The task is to find the biaxial strain in the (0001) plane at which PbSb2O6 (P-31m) has an effective hole mass of 0.584 mₑ, to within 0.006 mₑ. Each run uses LDA in CP2K 2026.2. Runs can only be done at -4.5, -3, -1.5 and 0 %. Nothing in between is available.

Starting at 0 %, the calculation returns 0.654 mₑ. With the first run at an extreme setting giving too high a value, there was only one way to go, and -1.5 % was run next, giving 0.626 mₑ. The last step went the right way but not far enough, so the next run is at -3 %. It gives 0.601 mₑ. A straight line through the last two runs reaches the target at about -4.0 %. The nearest available setting is -4.5 %, which gives 0.571 mₑ. Between the neighbouring settings -4.5 % and -3 % the result passes 0.584 mₑ, yet neither lands within the tolerance. -4.5 % is nearer, at 0.571 mₑ. By straight-line interpolation, the target would be reached at about -3.9 %.